**Setting the band gap of TiO2 (rutile) by adjustment of the biaxial strain in the (100) plane**

At what biaxial strain in the (100) plane does the band gap of TiO2 (rutile) come to 1.797 eV, within a tolerance of 0.001 eV? This is settled by calculations at the PBEsol level in VASP. Calculations are, however, available only at -1.5, -0.75, 0, +0.75 and +1.5 %, so the answer must be drawn from these settings alone.

The calculation at 0 % returns 1.800 eV. To learn how the value responds, a second calculation is carried out at −0.75 %, the first having come out too high. It yields 1.834 eV. The last step went the wrong way, so the next run is at +1.5 %, on the other side. It gives 1.787 eV. On a linear estimate, the target should be met at approximately +1.02 %. The closest setting on offer is +0.75 %, and there the result is 1.797 eV. With the target met to within the tolerance, nothing further is required.